Here we search 13 crystals that contain tantalum for a density of states near the Fermi level of 1.580 states/eV per atom, to within 0.030 states/eV per atom. Each candidate is calculated in turn with AM05, using Elk. The structures used here had been relaxed beforehand with a different method, r2SCAN. Each candidate's mean atomic mass is already available. Here they are.

```json
[
  {"candidate": "Ta4CN3", "structure": "Pm-3m", "mean atomic mass (u)": 97},
  {"candidate": "TaSiSnC", "structure": "Pmm2", "mean atomic mass (u)": 85},
  {"candidate": "TaCrAlC", "structure": "P-3m1", "mean atomic mass (u)": 68},
  {"candidate": "TiTaCu6", "structure": "Pmm2", "mean atomic mass (u)": 76},
  {"candidate": "TaAg", "structure": "P4/nmm", "mean atomic mass (u)": 144},
  {"candidate": "TaRe2WP4", "structure": "Amm2", "mean atomic mass (u)": 108},
  {"candidate": "TaRu", "structure": "CsCl type", "mean atomic mass (u)": 141},
  {"candidate": "TiTa4Ru5", "structure": "P4/mmm", "mean atomic mass (u)": 128},
  {"candidate": "TaAl", "structure": "Cmmm", "mean atomic mass (u)": 104},
  {"candidate": "TaC", "structure": "rock salt", "mean atomic mass (u)": 96},
  {"candidate": "Ta3Co2Cu", "structure": "P4/mmm", "mean atomic mass (u)": 121},
  {"candidate": "TaB2", "structure": "P6/mmm", "mean atomic mass (u)": 68},
  {"candidate": "TaWMo2P4", "structure": "Amm2", "mean atomic mass (u)": 85}
]
```

The choice is guided by a trend seen earlier for crystals that contain tantalum: those with a higher mean atomic mass tend to have a higher density of states near the Fermi level.

1. The search opens with Ta4CN3, and the result is 0.426 states/eV per atom.
2. That is too low, so a crystal with a higher mean atomic mass is next: TaRu, whose mean atomic mass is 141 u. It gives 1.561 states/eV per atom.

That matches 1.580 states/eV per atom closely enough, so this crystal is the one.